**Which of the sheets that contain gallium meets a set band gap**

Among 9 sheets that contain gallium, we look for a band gap of 1.7 eV within 0.1 eV. Candidates are run one after another with PBEsol in GPAW. Below, each candidate is listed with its mean nearest-neighbour distance from earlier calculations.

<table>
<tr><th>candidate</th><th>mean nearest-neighbour distance (Å)</th></tr>
<tr><td>Ga2TeSeS</td><td>2.54</td></tr>
<tr><td>Al3Ga2InTeSe5</td><td>2.48</td></tr>
<tr><td>Ga2InSb3Te9</td><td>2.88</td></tr>
<tr><td>Al5GaSe6</td><td>2.45</td></tr>
<tr><td>Ga2BiSb3Te9</td><td>2.90</td></tr>
<tr><td>AlGaAu2Te2Se2</td><td>2.53</td></tr>
<tr><td>AlGa2In3S6</td><td>2.41</td></tr>
<tr><td>GaSb3Te2S4</td><td>2.60</td></tr>
<tr><td>Al2GaIn3S6</td><td>2.41</td></tr>
</table>

For sheets that contain gallium, earlier results mostly pair a larger mean nearest-neighbour distance with a smaller band gap. Candidates are picked with this in mind.

Starting from Al2GaIn3S6, the calculated band gap is 2.1 eV.

The value lies above the target. Next is Al3Ga2InTeSe5, whose mean nearest-neighbour distance of 2.48 Å is larger, and it gives 2.0 eV.

Above target, so we choose a larger mean nearest-neighbour distance. AlGaAu2Te2Se2 (2.53 Å) gives 0.4 eV.

The search ends without a match. Going by the results so far and the rule that guided the search, the wanted crystal should have a mean nearest-neighbour distance between 2.48 Å and 2.53 Å, but none of the untried candidates falls in that range. The closest result came from Al3Ga2InTeSe5, at 2.0 eV.